Using GPAW at the PBEsol level, we search for the biaxial strain in the (0001) plane at which the volume per atom of Ti3GeC2 (P6_3/mmc) equals 11.77 Å³ within 0.03 Å³. The set of settings at which runs were possible comprises -1.6, -0.8, 0, +0.8 and +1.6 % and no others.

A first calculation is made at 0 %, giving 12.03 Å³. The current value is too high. As stretching a crystal usually gives it more volume, the appropriate next setting is −0.8 %, for which the calculation returned 11.89 Å³. The straight line through the preceding two runs meets the target at roughly −1.49 %. At the nearest available setting, −1.6 %, the result is 11.76 Å³. The result agrees with the target of 11.77 Å³ within the tolerance, which concludes the search.